### Share of As replaced by Sb as a route to a target lattice parameter a in InAs (zinc blende)

To find the share of As replaced by Sb that brings the lattice parameter a of InAs (zinc blende) to 6.0909 Å within 0.0200 Å, runs with PET-OMAD-S in UPET are made at several settings. Runs could be performed at 0, 25, 50, 75 and 100 % and at no other settings.

A first calculation at 100 % gives 6.5170 Å. With the first run placed at the extreme end of the range and its result too high, the search could only move in one direction. 75 % was therefore tried next, giving 6.4095 Å.

Drawing a straight line through the last two results puts the target near 1 %, so the next run is at 0 %, the closest setting available. It gives 6.0928 Å. Since this is within the tolerance of the target value, the search was complete after three runs.

Listed below, in order of execution, are all the runs discussed so far.

```
share replaced (%),a (Å)
100,6.5170
75,6.4095
0,6.0928
```